Matching a required net spin moment per atom within a set of crystals that contain ruthenium

Calculations with PBE in VASP are used to find, among 14 crystals that contain ruthenium, one whose net spin moment per atom equals 0.380 μB within 0.030 μB. One candidate is calculated at a time.

Values of mean nearest-neighbour distance from earlier calculations are available for all candidates and are shown here.

```json
[
  {"candidate": "Ba2TaRuO6 (Fm-3m)", "mean nearest-neighbour distance (Å)": 2.191},
  {"candidate": "MnRu2Ge (Heusler)", "mean nearest-neighbour distance (Å)": 2.598},
  {"candidate": "BaRu2PbO6 (I-42m)", "mean nearest-neighbour distance (Å)": 2.148},
  {"candidate": "ErNiRuSi2 (I-4m2)", "mean nearest-neighbour distance (Å)": 2.496},
  {"candidate": "TiCoCuRu (P4mm)", "mean nearest-neighbour distance (Å)": 2.549},
  {"candidate": "Sr2ZrRuO6 (P4/mcc)", "mean nearest-neighbour distance (Å)": 2.146},
  {"candidate": "CoRu2Sn (Heusler)", "mean nearest-neighbour distance (Å)": 2.682},
  {"candidate": "LiLaRu2O6 (P4/mmm)", "mean nearest-neighbour distance (Å)": 2.098},
  {"candidate": "ScAl2RuO6 (R3)", "mean nearest-neighbour distance (Å)": 1.918},
  {"candidate": "Sr3TiRu2O9 (Cmmm)", "mean nearest-neighbour distance (Å)": 2.130},
  {"candidate": "SrCu3Ru4O12 (Im-3)", "mean nearest-neighbour distance (Å)": 1.995},
  {"candidate": "Sr2HfRuO6 (I4/m)", "mean nearest-neighbour distance (Å)": 2.138},
  {"candidate": "Na4IrRuO6 (C2)", "mean nearest-neighbour distance (Å)": 2.126},
  {"candidate": "NaLaRu2O6 (Fm-3m)", "mean nearest-neighbour distance (Å)": 2.124}
]
```

The search draws on a tendency seen in earlier results for crystals that contain ruthenium, where those with a larger mean nearest-neighbour distance mostly also have a larger net spin moment per atom. For MnRu2Ge, the first crystal calculated, the net spin moment per atom is 0.762 μB. The value is above the target. Next comes a crystal with a smaller mean nearest-neighbour distance: BaRu2PbO6, at 2.148 Å. Its result is 0.377 μB. The search therefore ends with this crystal, having required two runs in total.